Finding a crystal with a set elastic constant C12 among crystals with the rock-salt structure that contain phosphorus

Among 8 crystals with the rock-salt structure that contain phosphorus, the aim was an elastic constant C12 of 143.99 GPa to within 1.00 GPa. Each candidate was calculated in turn with PBEsol in VASP 6.6.1.

The formation energy of each candidate was known from earlier calculations:

```json
[
  {"candidate": "GdP", "formation energy (eV/atom)": -1.64},
  {"candidate": "YP", "formation energy (eV/atom)": -1.68},
  {"candidate": "ScP", "formation energy (eV/atom)": -1.54},
  {"candidate": "GaP", "formation energy (eV/atom)": -0.06},
  {"candidate": "AlP", "formation energy (eV/atom)": -0.37},
  {"candidate": "BP", "formation energy (eV/atom)": 0.55},
  {"candidate": "SnP", "formation energy (eV/atom)": -0.08},
  {"candidate": "LaP", "formation energy (eV/atom)": -1.56}
]
```

Among crystals with the rock-salt structure that contain phosphorus, earlier results had shown that the elastic constant C12 was mostly higher where the formation energy was higher. We used this to pick candidates.

The search began with YP, at 27.11 GPa. The value fell short of the target, so we moved to a higher formation energy and took BP (0.55 eV/atom), which gave 144.36 GPa. That matched the target of 143.99 GPa, so the search stopped after two runs.